## Finding the biaxial strain in the (0001) plane that gives ZrCdAu6Se6 (R3) a chosen mean nearest-neighbour distance

For ZrCdAu6Se6 (R3), the goal is a mean nearest-neighbour distance of 2.5215 Å, with a tolerance of 0.0007 Å. The setting to vary is the biaxial strain in the (0001) plane, and each run is a PBEsol calculation in VASP 6.6.1. The available runs cover -0.75, 0, +0.75 and +1.5 % and nothing in between.

The first run, at 0 %, gives 2.5157 Å. To see which way the value moves after a first result that is too low, we add a run at +0.75 % and obtain 2.5112 Å. A straight line through the last two runs reaches the target at about −0.97 %. The nearest available setting is −0.75 %, which gives 2.5213 Å. This lies close enough to the target to end the search.